Looking for the shear strain between [100] and [001] that gives NbSi2 (I4/mmm) the wanted Fermi velocity

Goal for NbSi2 (I4/mmm): find the shear strain between [100] and [001] at which its Fermi velocity reaches 6.626 ×10⁵ m/s, within 0.010 ×10⁵ m/s. We calculate this with LDA in FLEUR MaX-R8.1. The crystal structures were relaxed beforehand with r2SCAN. The available settings are limited to 0, +2.25, +4.5 and +6.75 %, and the answer must be sought among these.

Starting point 0 %, result 6.667 ×10⁵ m/s. Since the first run already used an extreme setting and its value was too high, the search can only move one way. +2.25 % is next and gives 6.632 ×10⁵ m/s. Close enough to 6.626 ×10⁵ m/s, so we're done.